Among 9 crystals of space group P3m1, the aim was to find one whose volume per atom is 26.059 Å³, give or take 0.600 Å³. Each candidate was calculated in turn with PBEsol, using GPAW. The table below lists each candidate together with its mean atomic mass, known beforehand.

```
candidate    mean atomic mass (u)
TiSi5C6                     21.70
ZnCdHgTe3                  126.86
Ge3C                        57.48
Al3AsPN                     33.47
BeGeP2                      35.90
NiIr2Mo2Si4                 83.04
In6As5N                     89.79
Si7C                        26.08
YAuTe2                     135.27
```

I chose candidates with one trend in mind: in earlier results for crystals of space group P3m1, those with a higher mean atomic mass tend to have a larger volume per atom.

First up was NiIr2Mo2Si4, at 15.226 Å³. Too low, so I moved to a crystal with a higher mean atomic mass, namely ZnCdHgTe3 (126.86 u), which gave 31.988 Å³. With the result too high, I turned to In6As5N, which has a lower mean atomic mass (89.79 u), and obtained 25.884 Å³. This crystal fits the target, so no further candidates needed checking.